# Target band gap: a search among crystals that contain zinc

We are looking among 15 crystals that contain zinc for one with a band gap of 0.563 eV, give or take 0.100 eV. Candidates are calculated one by one with PW91 in GPAW. The crystal structures had been relaxed beforehand with PBEsol.

Here is the known mean atomic mass for every candidate.

| candidate | mean atomic mass (u) |
|---|---|
| MgZnSe2 (R3m) | 61.9 |
| MgZnCd2As2I2 (Pm) | 89.8 |
| Mg2ZnO3 (C2/m) | 27.0 |
| Zn3AsP (Pmm2) | 60.4 |
| MgZn3O4 (Amm2) | 35.6 |
| Zn3HgTe4 (Amm2) | 113.4 |
| MgZnGe2O6 (R3) | 33.1 |
| ZnCu2Hg (Pmmm) | 98.3 |
| MgZnSe2 (P3m1) | 61.9 |
| Ba2ZnWO6 (Fm-3m) | 62.0 |
| SrCaZnN2 (Cmcm) | 44.2 |
| Zn2HgTe2Se (P3m1) | 110.9 |
| ZnHgTeSe (Pmm2) | 118.1 |
| CaZnCd2O4 (Amm2) | 49.3 |
| SrZn5 (P6/mmm) | 69.1 |

The choice is guided by earlier results for crystals that contain zinc, where a higher mean atomic mass usually came with a smaller band gap. The first candidate is Zn3AsP, and its band gap comes out at 0.000 eV. Since the value is too low, we try CaZnCd2O4, which has a lower mean atomic mass of 49.3 u. Result: 0.611 eV. This crystal fits the requirement, which wraps up the search after two runs.